I look for the biaxial strain in the (001) plane that gives NiIrSi2 (Pmm2) a Fermi velocity of 5.255 ×10⁵ m/s, within 0.010 ×10⁵ m/s. Method: PBE, run in FLEUR. All structures had been relaxed with PBEsol first. Only -1, 0, +1 and +2 % can be computed, so I stay with those.

Starting point 0 %. Result: 5.414 ×10⁵ m/s.

Too high, direction unknown. I try +2 % and get 5.258 ×10⁵ m/s. That is within the tolerance, so I stop here.